Crystals that contain mercury selected by their formation energy

Using SevenNet-0+D3(BJ) in SevenNet, we calculate the formation energy of 13 crystals that contain mercury one at a time until one reaches −0.89 eV/atom, within 0.07 eV/atom.

Earlier calculations give the volume per atom of each candidate, as listed in the following table.

\begin{tabular}{lr}
\hline
candidate & volume per atom (Å³) \\
\hline
MgHg3O4 (Pm) & 16.291 \\
CdHg5SeS5 (Pm) & 26.486 \\
Cd2HgF6 (C2/m) & 13.819 \\
Hg5SeS4 (Imm2) & 26.688 \\
Hg4TeSe3 (P3m1) & 30.978 \\
CdHg5Se6 (Pm) & 29.473 \\
Cd2HgF6 (C2/c) & 13.820 \\
Hg4Te3Se (P-43m) & 33.908 \\
CdHg4S5 (I-4m2) & 25.897 \\
Zn2CdHgTe2Se2 (Cmm2) & 28.559 \\
Rb2HgF4 (I4/mmm) & 21.133 \\
In2HgSe4 (I-4) & 28.434 \\
CdHgTeS (P3m1) & 30.237 \\
\hline
\end{tabular}

Within crystals that contain mercury, earlier results link a larger volume per atom to a higher formation energy in most cases, which offers a guide for the search. For In2HgSe4, the first candidate, the calculated formation energy is −0.46 eV/atom. Being above the target, this result leads us to CdHg4S5, which has a smaller volume per atom of 25.897 Å³. The calculation returns −0.30 eV/atom. Contrary to the expected tendency, CdHg4S5 lies further from the target. The volume per atom alone does not decide the outcome, and we continue. Being above the target, this result leads us to MgHg3O4, which has a smaller volume per atom of 16.291 Å³. The calculation returns −0.86 eV/atom. Since this result falls within the tolerance, this is the crystal that was sought, found after three runs.